## A crystal with a target formation energy among crystals that contain aluminium

The question is which of 11 crystals that contain aluminium has a formation energy within 0.040 eV/atom of -1.034 eV/atom. Calculations with PET-OMAD-S in UPET are made for one candidate after another.

The mean nearest-neighbour distance of each candidate is known from earlier calculations. The following table lists these values.

\begin{tabular}{lrr}
\hline
candidate & structure & mean nearest-neighbour distance (Å) \\
\hline
CsYAl8 & C2/m & 2.76 \\
NbAlRh2 & P4/mmm & 2.61 \\
AlB5P2N4 & Cm & 1.52 \\
Al3AsPN & Imm2 & 2.18 \\
ScAlBN3 & P3m1 & 1.76 \\
Al2Ga2In4Sb3As5 & Cm & 2.55 \\
Al3Ga2P5 & I-4m2 & 2.36 \\
AlGa2InSb2As2 & Pm & 2.52 \\
Ti3Al & P6\_3/mmc & 2.80 \\
AlSn2N & P6\_3/mmc & 2.57 \\
Sc4AlInN6 & Cm & 2.18 \\
\hline
\end{tabular}

The choice of candidates rests on earlier results for crystals that contain aluminium. In these, the formation energy is mostly higher where the mean nearest-neighbour distance is larger. The search starts with Al3Ga2P5, which gives -0.500 eV/atom. Since the result lies above the target, a crystal with a smaller mean nearest-neighbour distance is taken next: ScAlBN3, at 1.76 Å, which gives -1.053 eV/atom. This crystal is therefore the one that was sought.